The question here is the biaxial strain in the (100) plane at which Sr2NbAlO6 (P4/mmm) attains a volume per atom of 11.60 Å³, within 0.03 Å³, and it is answered by calculations with r2SCAN in the unnamed plane-wave code. Runs could be performed at -3, -2, -1 and 0 % and at no other settings.

A first calculation at 0 % gives 12.04 Å³. The value so far was too high. Since stretching a crystal usually gives it more volume, the next run moved to −2 %, which gave 11.70 Å³.

By a linear estimate from the last two runs, the target lies at about −2.6 %. At −3 %, the nearest setting available, the value is 11.54 Å³. Although the results for −3 % and −2 % enclose the target of 11.60 Å³, neither lies within the tolerance, and no setting between them is available. The nearer one, −3 %, gives 11.54 Å³. Interpolating linearly suggests a setting of about −2.6 %.